Among 12 crystals of two elements, the task is to identify a crystal whose volume per atom equals 40.16 Å³ within 1.00 Å³. Each candidate in turn is calculated with PBE in VASP.

The mean atomic mass of every candidate is already known and is listed in the following table.

```
candidate	structure	mean atomic mass (u)
BeH2	P4mm	3.7
MnO	P6_3/mmc	35.5
Ge2Sn3	Fmmm	100.3
Si3Se2	R-3m	48.4
TaN	CsCl type	97.5
Be2H	CdI2 type	6.3
HfTe2	I4/mmm	144.6
Mg5Se2	R-3m	39.9
SiO2	I4_122	20.0
CdTe	P6_3/mmc	120.0
BeAl2	P6/mmm	21.0
CeO2	fluorite	57.4
```

Earlier results for crystals of two elements indicate that a higher mean atomic mass mostly goes together with a larger volume per atom. The choice of candidates was based on this.

The search begins with TaN, for which the calculation gives 10.43 Å³. As this is below the target, the next candidate is HfTe2, whose mean atomic mass of 144.6 u is higher. Its calculation yields 40.56 Å³. This value meets the target within the tolerance, so this crystal is the one being looked for.